Finding the biaxial strain in the (001) plane that gives LaP (rock salt) the required strain normal to the plane

This search finds the biaxial strain in the (001) plane that brings the strain normal to the plane of LaP (rock salt) to 0.6 %, with a tolerance of 0.1 %. All runs were done with PBE in Quantum ESPRESSO 7.5. Keep in mind that the calculations are available at -3, -1.5, +1.5 and +3 % and at no other settings.

Starting at +3 %, we obtain -1.0 %. At this point the result is too low. It is known that a crystal that is stretched in a plane usually gets thinner across it. Following that, the next run uses -1.5 %, and the value there is 0.5 %. This falls inside the tolerance, so no further runs are needed. In total the search took two runs.